### Matching a target band gap within crystals that contain antimony

Task: among 8 crystals that contain antimony, find one with a band gap of 0.816 eV, within 0.030 eV. Method: LAK. Program: VASP. One candidate per run. These calculations start from structures relaxed with another method, PBEsol. The mean atomic mass is already known for each candidate:

```
candidate           mean atomic mass (u)
Al2In4Sb3P3 (P3m1)                    81
AlIn4Sb2As3 (C2)                      95
Si3Sb4 (P6_3/m)                       82
Ga2In2Sb3P (R3m)                      96
Sr2NbSbTe6 (P-3m1)                   116
SrHfCd4Sb4 (P2/m)                    120
CaMg2Sb2 (P-3m1)                      66
B3BiSbAs (P3m1)                       73
```

For crystals that contain antimony, earlier results link mean atomic mass and band gap. A higher mean atomic mass mostly comes with a smaller band gap. The choice below follows this.

Start with Si3Sb4. The run gives 0.000 eV. Too low. So the next candidate has a lower mean atomic mass. This is CaMg2Sb2, at 66 u. Result: 1.135 eV. A linear estimate places the target near a mean atomic mass of 70 u. The next candidate is B3BiSbAs (73 u), the closest of those remaining, with a result of 0.833 eV. This crystal is the one sought. The search ends.